**The band gap of crystals that contain indium compared with a target value**

We look for a crystal with a band gap of 0.98 eV, allowing 0.09 eV, among 9 crystals that contain indium. One candidate at a time is calculated with BLYP in Quantum ESPRESSO 7.5. Before these calculations, the structures had been relaxed with another method, PBEsol. For all candidates the mean atomic mass is known beforehand. The table below gives it.

```
candidate   structure  mean atomic mass (u)
Al2In3P5           Cm                  55.3
ZnIn2Se4        P-42m                  87.3
In6SbAs4P          Cm                  95.1
In2CdS4        spinel                  67.2
Sc2Al3InN6       P31m                  30.8
ScInN2           R-3m                  46.9
ScAl3In2N6       P31m                  36.6
GaInO3            R3c                  46.5
InAg            P-3m1                 111.3
```

To choose among the candidates, we use what earlier results for crystals that contain indium show: a higher mean atomic mass mostly comes with a smaller band gap.

The first candidate is ScInN2, with a band gap of 1.99 eV. That is too high, so the next candidate has a higher mean atomic mass: ZnIn2Se4, with 87.3 u. It gives 0.94 eV. This is close enough to 0.98 eV, so this crystal is the answer to the search.